The biaxial strain in the (0001) plane at which the electronic permittivity of MgZnO2 (R3m) reaches 3.81 within 0.01 is sought. It is determined by PBEsol calculations with VASP 6.6.1. Calculations can be carried out only at -2.4, -1.2, 0, +1.2 and +2.4 %.

At 0 %, a value of 3.86 is obtained. The value is too high. To find which way to go, a run at +2.4 % is made, giving 3.96. From a straight line through the last two results, the target is expected at about -1.2 %. The run at -1.2 %, the nearest possible, gives 3.83. Since the target has not yet been reached in this direction, -2.4 % is taken next, with the result 3.81. This result lies within the tolerance of the target value, so no further runs were made.